Find, with r2SCAN in VASP 6.6.1, the pressure that gives Mg2Ge (antifluorite) a minimum direct gap of 1.89 eV within 0.02 eV. The calculations can be run at 0, 1, 2 and 3 GPa and at no other setting.

Start at 0 GPa, which gives 1.69 eV. Since the first run, at an end setting, already gave a value that is too low, only one side is left. Next: 1 GPa, giving 1.80 eV. The last two runs, joined by a straight line, point to about 1.8 GPa. At 2 GPa, the closest available, the result is 1.90 eV. This lies within the tolerance. Done after three runs.